Biaxial strain in the (10-10) plane as a control on the volume per atom of TeO3 (R-3c)

Using PBEsol in the unnamed plane-wave code, we searched for the biaxial strain in the (10-10) plane giving a volume per atom of 11.808 Å³ for TeO3 (R-3c), to within 0.030 Å³. Runs were possible only at -1.6, -0.8, 0, +0.8 and +1.6 %.

Starting at 0 %, we obtained 11.680 Å³. Because stretching a crystal usually gives it more volume, and the value so far was too low, we moved to +1.6 %. It gave 11.953 Å³.

From a straight line through the last two points, the target lay at about +0.75 %. The run at +0.8 %, the nearest setting, gave 11.815 Å³. It was within the tolerance, so the search stopped there.